# Finding the biaxial strain in the (001) plane that gives TaCoW2 (F-43m) the Fermi velocity I want

The aim is to locate the biaxial strain in the (001) plane for which the Fermi velocity of TaCoW2 (F-43m) comes to 2.680 ×10⁵ m/s within 0.007 ×10⁵ m/s, using PBEsol in VASP 6.6.1. Runs are only possible at 0, +1, +2 and +3 %, so the answer has to come from one of those settings.

A first calculation at 0 % comes out at 2.822 ×10⁵ m/s. The first run used the setting at the very end of the range, and its result was too high, so the search continued with the settings on the only side left, beginning with +1 %. It gave 2.769 ×10⁵ m/s. Following a linear estimate based on the last two runs, the target lies near +2.7 %. The nearest available choice, +3 %, gives 2.679 ×10⁵ m/s. The result is within the tolerance, which ends the search after three runs.